The target is a band gap of 0.331 eV, with a tolerance of 0.070 eV, and the candidates are 14 crystals of space group I-4 that contain phosphorus. Their band gap is calculated one by one with PBEsol in VASP.

The following table collects the formation energy of every candidate, taken from earlier calculations.

\begin{tabular}{lr}
\hline
candidate & formation energy (eV/atom) \\
\hline
Al4Sb2AsP & -0.28 \\
Ga5SbP4 & -0.32 \\
In5SbP4 & -0.16 \\
Al4SbAsP2 & -0.39 \\
HfSi4GeP8 & -0.09 \\
LiZnPS4 & -0.68 \\
Al2Ga5InP8 & -0.41 \\
ScZn2PN4 & -0.83 \\
YPS4 & -0.93 \\
SbPS4 & -0.15 \\
Al5SbP4 & -0.46 \\
ZnAgPO4 & -1.64 \\
Ga4SbAsP2 & -0.28 \\
CaMgSi2P4 & -0.51 \\
\hline
\end{tabular}

Among crystals of space group I-4 that contain phosphorus, earlier results show that those with a higher formation energy mostly have a smaller band gap. This trend guided the choice of candidates.

1. As a starting point, Al4Sb2AsP is calculated, giving a band gap of 1.073 eV.
2. This is too high, so a crystal with a higher formation energy is tried next: SbPS4, whose formation energy is −0.15 eV/atom. It gives 0.368 eV.

This crystal therefore meets the target of 0.331 eV, and no further candidates need to be examined.